Runs with PBEsol in VASP are used to find the biaxial strain in its plane at which the minimum optical phonon frequency of PbSe (single layer) equals 39.73 cm⁻¹ within 0.70 cm⁻¹. Calculations are available only at the following settings: -2, -1, 0, +1 and +2 %.

Starting at -1 %, the run gives 37.93 cm⁻¹. The value is below the target, but the direction is not yet known, so we try -2 %. This gives 39.80 cm⁻¹. With this value inside the tolerance, no further runs are needed. Exactly 39.73 cm⁻¹ would follow at about -1.96 %, interpolated between the runs.